For SiGe3 (P6_3mc), find the thickness of a hydrogen-capped film with (10-10) faces that gives a band gap of 1.1 eV, within 0.1 eV. Method PBE+D3(BJ), program VASP. The input structures are LDA relaxed structures. Settings other than 3.4, 6.8, 10.2 and 13.6 Å cannot be run.

Run 1, at 13.6 Å, gives 0.7 eV. Value too low at the extreme setting of the first run. That leaves settings on one side only. Next: 10.2 Å, giving 0.8 eV.

The last step helped but fell short, so 6.8 Å is next, giving 1.1 eV. This is within tolerance, and the search ends after three runs.

All runs above are tabulated here in order of execution.

```
thickness (Å)  band gap (eV)
13.6                     0.7
10.2                     0.8
6.8                      1.1
```